The task is to find which of 10 platinum-doped crystals has a gap between filled and empty levels of 1.00 eV, within 0.04 eV. The gap between filled and empty levels is calculated for one candidate at a time with PBEsol in the unnamed plane-wave code.

Earlier calculations give the distance to the site's neighbours of each candidate, listed in the table below.

```
candidate,crystal structure,defect,mean distance to neighbours (Å)
NiSnF6,R-3,"Pt-doped, cell of 32 atoms",1.9636
BaNiO2,Cmcm,"Pt-doped, cell of 32 atoms",2.0310
GaN,wurtzite,"Pt-doped, cell of 36 atoms",2.0958
Cu2ZnSnS4,I-42m,"Pt-doped, cell of 40 atoms",2.3386
GeO2,P4_2/mnm,"Pt-doped, cell of 24 atoms",1.9750
Cu2O,Pn-3m,"Pt-doped, cell of 24 atoms",2.0138
Zr3Ni3Sb4,I-43d,"Pt-doped, cell of 40 atoms",2.7292
BaNiO3,P6_3mc,"Pt-doped, cell of 30 atoms",2.0106
Cu2ZnSnSe4,I-42m,"Pt-doped, cell of 32 atoms",2.4266
MgO,rock salt,"Pt-doped, cell of 54 atoms",2.2368
```

Among platinum-doped crystals, a larger distance to the site's neighbours has mostly gone with a smaller gap between filled and empty levels in earlier results, and the search uses this to choose the next candidate.

For the first candidate, Pt-doped Cu2O, the calculation gives 0.00 eV. The target lies above this result, so the search continues with Pt-doped NiSnF6, which has a smaller distance to the site's neighbours of 1.9636 Å. It yields 0.99 eV. Since this matches 1.00 eV within the tolerance, the search ends with this crystal.